For 10 crystals of space group R3m, the aim was to find one with a density of 3.886 g/cm³, within 0.100 g/cm³. The density was obtained one candidate at a time, with PBE+D3(BJ) in VASP. The mean atomic mass is already known for every candidate and is listed below:

\begin{tabular}{lr}
\hline
candidate & mean atomic mass (u) \\
\hline
MnGa2S4 & 46.1 \\
SnPbSb2 & 142.4 \\
As4Te3S3 & 77.9 \\
Mg2SbBr & 62.6 \\
Zn2PI & 72.2 \\
W3MoS8 & 75.3 \\
Cd2SeS & 84.0 \\
BiSbTeSeS & 113.9 \\
Sn4TeSeS6 & 72.8 \\
Al2TeSe & 65.1 \\
\hline
\end{tabular}

In the search, use was made of earlier results for crystals of space group R3m, which show that a higher density is mostly found together with a higher mean atomic mass. The first calculation was done for SnPbSb2 and gave a density of 5.901 g/cm³. The result exceeded the target, and Cd2SeS, whose mean atomic mass was 84.0 u, was chosen for its lower mean atomic mass. It gave 5.182 g/cm³. Too high a result was obtained, and the next candidate, Mg2SbBr, was picked for its lower mean atomic mass of 62.6 u. Its result is 3.295 g/cm³. From a straight line through the last two results, a mean atomic mass of about 69.3 u would be needed. Zn2PI, with 72.2 u, is the closest of those left and gave 4.762 g/cm³. By a linear estimate through the last two results, the target lies at a mean atomic mass of about 66.5 u. Among the remaining candidates, Al2TeSe is closest, at 65.1 u, and gave 3.949 g/cm³. With this value the target of 3.886 g/cm³ is reached within the tolerance, and this crystal was taken as the answer after five runs.